Aim of this series: pick out, from 12 crystals that contain yttrium, a crystal with an effective hole mass of 0.456 mₑ within 0.040 mₑ, calculating one candidate at a time with PBE in FLEUR. Structures used here came from an earlier relaxation with PBEsol.

The band gap of each candidate was already known from earlier calculations:

| candidate | structure | band gap (eV) |
|---|---|---|
| YScAl2N4 | Pmm2 | 0.8 |
| Y6ScInN8 | P2/m | 0.5 |
| Li2YInO4 | I-4m2 | 2.7 |
| YAlGa2N4 | Pm | 1.4 |
| YAlO3 | P6_3/mmc | 3.7 |
| Y2ScAlN4 | P-42m | 0.9 |
| Y2Ga3N5 | Immm | 0.4 |
| YAlO3 | P3m1 | 3.0 |
| YSc2Al2N5 | Immm | 0.5 |
| RbYS2 | R-3m | 2.3 |
| YTlS2 | R-3m | 1.5 |
| Y2ScGaN4 | P2/m | 0.5 |

The next candidate was chosen using earlier results for crystals that contain yttrium, in which a larger band gap mostly came with a larger effective hole mass. The first crystal calculated was Y2ScAlN4, with a result of 1.251 mₑ. Too high, so a crystal with a smaller band gap was taken next: Y2Ga3N5 (band gap 0.4 eV). It gave 0.204 mₑ. Too low, so a crystal with a larger band gap was taken next: Y6ScInN8 (band gap 0.5 eV). It gave 0.436 mₑ. The value fell within the tolerance, so the search ended with this crystal.